### Identification of a crystal with a target elastic constant C11 among crystals of space group R-3m

Calculations with rigid-ion Morse in LAMMPS are used to search 9 crystals of space group R-3m for one with an elastic constant C11 of 294.3 GPa, within 6.0 GPa. Only one candidate is calculated at a time. The volume per atom of each candidate is known from earlier calculations and is listed in the table below.

| candidate | volume per atom (Å³) |
|---|---|
| Zn2Ni3O5 | 9.14 |
| Ca3Zn2O5 | 11.73 |
| Mg3ZnSn2O8 | 11.51 |
| Mg4ZnO5 | 9.43 |
| Mg2Sc3AlO8 | 11.41 |
| Mg3ZnSi2O8 | 9.60 |
| Mg3Zn2O5 | 9.33 |
| SrMgO2 | 12.95 |
| SrCa3O4 | 14.38 |

Among crystals of space group R-3m, a larger volume per atom has mostly been found to go with a lower elastic constant C11. The choice of candidates is guided accordingly.

The search is begun with SrCa3O4, for which 179.5 GPa is obtained. A value below the target calls for a crystal with a smaller volume per atom. The choice falls on Mg3ZnSn2O8 (11.51 Å³), which yields 249.6 GPa. If the last two results are joined by a straight line, the target corresponds to a volume per atom of roughly 9.68 Å³. Among those not yet calculated, Mg3ZnSi2O8 (9.60 Å³) is nearest, and the result is 323.4 GPa. Since the result exceeds the target, the next candidate should have a larger volume per atom. Mg2Sc3AlO8 is chosen (11.41 Å³), and 272.8 GPa is obtained. On the basis of the results obtained and the rule used to guide the search, the required crystal is expected to have a volume per atom between 9.60 Å³ and 11.41 Å³. None of the candidates not yet calculated falls within this interval. The closest value found is that of Mg2Sc3AlO8, 272.8 GPa, and the search is therefore ended after four runs.